### Finding the biaxial strain in the (110) plane that gives YRh3B (Pm-3m) a chosen volume per atom

The biaxial strain in the (110) plane is adjusted until the volume per atom of YRh3B (Pm-3m) lies within 0.040 Å³ of 14.531 Å³. Each run uses PBEsol as implemented in VASP 6.6.1. The search is restricted to 0, +1.5, +3 and +4.5 %, since runs are possible at these settings alone.

A first calculation is made at 0 %. It yields 14.287 Å³. The last result was too low. The correction follows from the fact that stretching a crystal usually gives it more volume. The next run was made at +3 %. This gave 14.810 Å³.

Following a straight line through the two latest results, the target should lie near +1.4 %. The run is made at +1.5 % and yields 14.540 Å³. The target was 14.531 Å³, and this result lies within the tolerance. The search therefore ends.

The complete set of runs is given below in the order of execution.

| strain (%) | volume per atom (Å³) |
|---|---|
| 0 | 14.287 |
| 3 | 14.810 |
| 1.5 | 14.540 |